For NiCu7Ag2Pt2 (Pmmm), the question is which pressure brings the mean nearest-neighbour distance to 2.534 Å, within 0.004 Å. Runs with EAM in LAMMPS settle it. Calculations are available only at the following settings: 0, 4, 8, 12 and 16 GPa.

We begin at 0 GPa and obtain 2.579 Å. It helps here to recall that pressure usually brings the atoms closer together. The value obtained so far is too high, so the next run uses 4 GPa, on the side this indicates, and yields 2.552 Å. A straight line through the last two points meets the target at about 6.7 GPa. The nearest available setting, 8 GPa, yields 2.532 Å. The target of 2.534 Å is thus met within the tolerance, and the search ends.